I want to find the share of B replaced by P at which the lattice parameter c of WB (I4_1/amd) reaches 17.033 Å, within 0.007 Å, using PBE calculations in VASP. My runs have to be done at one of 0, 6.25, 12.5 and 25 %.

I started at 12.5 % and got 17.050 Å. Above target. One run is not enough to choose a direction, so next is 0 %, giving 16.998 Å. The last two runs, joined by a straight line, point to about 8.4 %. The closest I can take is 6.25 %, which gives 17.033 Å. Good enough: the result is within tolerance, and I made three runs in total.